# Search over biaxial strain in the (0001) plane for a target volume per atom of Ga2SbP (P3m1)

At which biaxial strain in the (0001) plane does the volume per atom of Ga2SbP (P3m1) come to 25.3 Å³, within 0.1 Å³? Runs with PBE in VASP were made to find out. The set of settings was fixed in advance at -2, -1, 0, +1 and +2 %, so runs could be made at these values only.

The search began at +2 %, which gave 26.1 Å³. The value so far was too high. Since stretching a crystal usually gives it more volume, the next run used +1 %, which gave 25.7 Å³. A straight line through the last two runs reached the target at about 0.0 %. The nearest setting available, 0 %, gave 25.3 Å³. This was within the tolerance, and the search ended after three runs.